Target: a volume per atom of 13.83 Å³, within 0.20 Å³, among 12 crystals that contain oxygen. Candidates are computed in turn with PBE in VASP.

Each candidate's mean atomic mass is known beforehand and listed below.

| candidate | mean atomic mass (u) |
|---|---|
| LaYAlGaO6 (R3) | 42 |
| ZnO (P6_422) | 41 |
| MnFeO2 (I4_1/amd) | 36 |
| Li2PdO2 (Immm) | 30 |
| Zr2SiGeO8 (Pmmm) | 34 |
| TiWO5 (Pmm2) | 45 |
| FeNiO3 (R-3) | 33 |
| GaBiTeO2 (I4mm) | 88 |
| CsNa2BO3 (Pmmn) | 34 |
| Ca3VPO7 (I4mm) | 26 |
| Ca2TaSnO6 (P4/mmm) | 48 |
| La2SnPbO6 (I4/m) | 70 |

Among crystals that contain oxygen, those whose mean atomic mass is higher have mostly shown a larger volume per atom in earlier results. The search uses this as a guide.

First up is Li2PdO2, at 10.63 Å³.

The result is too low. Next comes Ca2TaSnO6, whose mean atomic mass is higher (48 u). It gives 13.75 Å³.

The result meets the target of 13.83 Å³, which ends the search with this crystal.